Choice of biaxial strain in the (001) plane for a target volume per atom in WO3 (P-42_1m)

The biaxial strain in the (001) plane at which the volume per atom of WO3 (P-42_1m) equals 14.111 Å³, to within 0.010 Å³, is found by calculations in VASP with r2SCAN. Admissible settings: -1.2, 0, +1.2 and +2.4 %. No intermediate values can be computed.

First run: 0 %, result 14.021 Å³. The value so far is too low. Since stretching a crystal usually gives it more volume, the next run uses +2.4 %. It gives 14.184 Å³. Fitting a straight line to the last two runs gives roughly +1.3 %. The closest setting is +1.2 %, where the value is 14.113 Å³. The result lies within the tolerance, and the search stops here, after three runs.